This section determines the biaxial strain in the (0001) plane for which the strain normal to the plane of PdTe2 (CdI2 type) is -1.16 % within 0.20 %. All runs use MACE-MPA-0 in MACE. Runs are available at -2, -1, +1 and +2 % and at no intermediate or further settings.

A first run at -2 % results in 2.25 %.

So far the result is too high. From physics, a crystal that is stretched in a plane usually gets thinner across it. Accordingly, +1 % was run next, and it gave -1.06 %. Since this is close enough to -1.16 %, the search is complete.